The biaxial strain in the (0001) plane at which the minimum direct gap of ScAl3O6 (P-3m1) comes to 6.672 eV, within 0.030 eV, is sought. Calculations were performed with G0W0@PBE in VASP. The structures used here were obtained beforehand by relaxation with PBEsol. No settings other than -3, -2, -1 and 0 % were considered in the calculations.

First, a run at 0 % is performed, giving 6.488 eV. A value that was too low was obtained in the first run, which used one of the two extreme settings. The remaining candidates all lay on one side, and −2 % was taken next. The result was 6.845 eV. A linear estimate through the last two results gives about −1.0 %. The closest available setting, −1 %, is used next and yields 6.663 eV. The target 6.672 eV is thereby reached within the tolerance, and no further runs were made.